The question is which of 11 crystals that contain tantalum has a volume per atom within 0.200 Å³ of 10.557 Å³. Calculations with PET-OMat-S in UPET are made for one candidate after another. For all candidates, the mean atomic mass is known in advance. It is listed in the following table.

| candidate | mean atomic mass (u) |
|---|---|
| TaFePb2O6 (C2/m) | 74.72 |
| TaNbSb2As2 (Cm) | 111.20 |
| TiTa8AlC6 (P-6m2) | 99.66 |
| TaNb2Al2W3 (C2) | 121.53 |
| Ta4CN (P31m) | 124.97 |
| ZrTi2Ta2N5 (Immm) | 61.89 |
| Ta7Ni6 (R-3m) | 124.52 |
| TaMnAlRu (F-43m) | 90.98 |
| TaNb2V3N6 (Pm) | 50.30 |
| TiTa4N5 (P-6m2) | 84.17 |
| Ta2MoCN2 (P-6m2) | 82.98 |

Within crystals that contain tantalum, earlier results show a trend. Those whose mean atomic mass is higher mostly have a volume per atom that is larger. This trend guides which candidate is taken next.

Beginning with TiTa8AlC6, the calculated volume per atom is 13.073 Å³. The result is above the target. The next candidate, TaFePb2O6, has a lower mean atomic mass of 74.72 u and gives 13.029 Å³. Since the result lies above the target, a crystal with a lower mean atomic mass is taken next: TaNb2V3N6, at 50.30 u, which gives 9.902 Å³. A straight line through the last two points indicates a mean atomic mass of about 55.42 u, and ZrTi2Ta2N5, whose mean atomic mass of 61.89 u is the nearest among the rest, returns 10.623 Å³. With this result, the target of 10.557 Å³ is met within the tolerance. The crystal sought has thus been found.